## Crystals that contain cadmium: locating a crystal with a prescribed effective electron mass

From 9 crystals that contain cadmium, a crystal with an effective electron mass of 0.049 mₑ, within 0.009 mₑ, was sought. Each candidate was calculated individually with PBE in CP2K. These calculations were performed on structures previously relaxed with PBEsol. The band gap of each candidate, known from earlier calculations, is listed below.

| candidate | structure | band gap (eV) |
|---|---|---|
| ZnCd2S3 | C2 | 1.4 |
| CdSnH2O4 | Pm | 1.1 |
| MgCd4Hg3Se4S4 | P3m1 | 0.4 |
| Mg2Cd2SiGeO8 | Imm2 | 1.8 |
| CdTe | P6_3mc | 0.8 |
| MgZnCd2O4 | Pm | 0.5 |
| MgZn6CdO8 | Cm | 0.9 |
| CaZnCd2O4 | P3m1 | 0.5 |
| Sc4ZnCdO8 | F-43m | 3.1 |

Candidates were selected using the trend found earlier for crystals that contain cadmium: a larger band gap mostly came with a larger effective electron mass.

1. The search began with MgZnCd2O4, which gave 0.143 mₑ.
2. The result was too high, so a crystal with a smaller band gap was chosen next: MgCd4Hg3Se4S4, with a band gap of 0.4 eV. It gave 0.054 mₑ.

This matched the target of 0.049 mₑ within the tolerance, so this crystal was the one being looked for.